### Tuning the volume per atom of Al4NiRu (R-3m) by biaxial strain in the (10-10) plane

Search for the biaxial strain in the (10-10) plane that brings the volume per atom of Al4NiRu (R-3m) to 16.51 Å³, within 0.02 Å³. The values are calculated with PET-OMat-S in UPET 0.3.1. Only the following settings are available: 0, +1, +2 and +3 %.

At 0 %, the first run gives 16.08 Å³.

Because stretching a crystal usually gives it more volume and the current value is too low, the next setting to try is +2 %. This yields 16.36 Å³.

A straight line through the last two runs reaches the target at about +3.1 %. The nearest available setting is +3 %. It gives 16.50 Å³.

The tolerance is met. The search stops here.